At what number of layers does ZrSeS (P3m1) reach a minimum direct gap of 1.171 eV, to within 0.004 eV? To find out, we run PBE+D3(BJ) calculations in GPAW 26.7.0 at several settings. Calculations are possible at 1, 2, 3 and 5 layers, and at no other settings.

Running at 2 layers first, we obtain 1.193 eV. That is too high, and one run does not tell us which way to go, so we try 1 layer next. It gives 1.237 eV. Since the value moved away from the target, we switch direction and calculate at 5 layers, which gives 1.154 eV. We now know the target falls between 2 layers and 5 layers. At 3 layers, between the two, we get 1.173 eV. This is within the tolerance of the target, so the search stops here.